The electron affinity of ZnTe (wurtzite) as a function of the thickness of a film with (10-10) faces

For ZnTe (wurtzite), the goal is an electron affinity of 3.50 eV within 0.02 eV, and PBEsol calculations in VASP 6.6.1 are used to find the thickness of a film with (10-10) faces that achieves it. Runs were possible at 3.7, 7.4, 11.1 and 14.8 Å and at no other settings, which limits the question to these points.

The first run, at 7.4 Å, gives 3.45 eV.

The value is too low. Because one run cannot indicate the direction, a second one at 11.1 Å is needed, and it gives 3.50 eV. This lies within the tolerance, so the search ends here.